Calculations with LDA in CP2K 2026.2 were used to find at which biaxial strain in the (001) plane the maximum atomic spin moment of VCl2 (C2/m) came to 2.846 μB, within 0.004 μB. Relaxed structures were taken from prior PBE+D3(BJ) calculations. The settings open to the runs were limited to -3, -2, -1 and 0 %.

The search began at 0 %, which gave 2.870 μB.

The value from the first run, made at the edge of the available settings, was too high. This left settings on one side only. −1 % came next and gave 2.843 μB.

Since this lay within the tolerance, the search was complete.

An interpolation between the results placed exactly 2.846 μB at about −0.89 %.